**Search over pressure for the target lattice parameter a of SrRu2PbO6 (Fm-3m)**

The aim here is to find the pressure at which SrRu2PbO6 (Fm-3m) has a lattice parameter a of 7.9088 Å, to within 0.0040 Å. The runs were done with MACE-MPA-0 in MACE. Calculations are available only at the following settings: 0, 1.5, 3 and 6 GPa.

At 0 GPa, the starting point, the result is 7.9968 Å. The value so far is too high. Since pressure usually shortens the lattice parameters, the next setting to try is 1.5 GPa, which gives 7.9730 Å. A straight line through the last two runs reaches the target at about 5.5 GPa. The nearest available setting is 6 GPa, which gives 7.9079 Å. The search is finished: the result lies within the tolerance, reached in three runs.

For reference, here are the runs from this entry in the order in which they were done.

```json
[
  {"pressure (GPa)": 0, "a (Å)": 7.9968},
  {"pressure (GPa)": 1.5, "a (Å)": 7.9730},
  {"pressure (GPa)": 6, "a (Å)": 7.9079}
]
```